Screening crystals of three elements by band gap

One at a time, 10 crystals of three elements are calculated with HSE06@PBE in GPAW 26.7.0 until one shows a band gap of 3.8 eV, within 0.1 eV. Before these calculations, the structures were relaxed with another method, r2SCAN.

The following table gives the known mean atomic mass of each candidate.

```
candidate         mean atomic mass (u)
ZrGe3O8 (C2/m)                      36
Ge3SnO8 (P2/m)                      39
BaMoSe4 (I4_1/a)                    92
Cd5SeS4 (Cm)                        77
TlBiSe2 (R-3m)                     143
CaGa2Se4 (I-4)                      71
Pb5Se4S (Immm)                     138
AlGa2N3 (Cm)                        35
GaIn2P3 (Imm2)                      65
NaPO3 (R-3c)                        20
```

Since earlier results for crystals of three elements show a higher mean atomic mass mostly going with a smaller band gap, the candidates are chosen accordingly.

For GaIn2P3, the first candidate, the result is 1.5 eV.

The value falls short, so the choice falls on a lower mean atomic mass: NaPO3 (20 u) yields 5.5 eV.

Taking a straight line through the last two results, a mean atomic mass of about 39 u should meet the target. This makes Ge3SnO8, at 39 u, the next choice, and it gives 3.1 eV.

By a linear estimate from the last two results, the target corresponds to a mean atomic mass of about 33 u. The closest remaining candidate, AlGa2N3 at 35 u, gives 3.9 eV.

Since this is within the tolerance of the target value, this crystal is the one that was looked for, found after four runs.